## Search for the pressure that gives RbScTi2O6 (I-42m) a target minimum direct gap

The question is at which pressure the minimum direct gap of RbScTi2O6 (I-42m) reaches 2.024 eV, within 0.007 eV. Calculations with PBEsol in VASP answer it. Runs are possible only at the following settings: 0, 2.5, 5 and 10 GPa.

Run 1: 10 GPa. Result: 2.089 eV. The first run used a setting at one end of the range. Its result was too high. Only settings on one side now remain. The next run uses 5 GPa. It gives 2.022 eV.

The target of 2.024 eV is met within the tolerance. The search stops here. An exact 2.024 eV would follow at roughly 5.15 GPa, by interpolation between runs.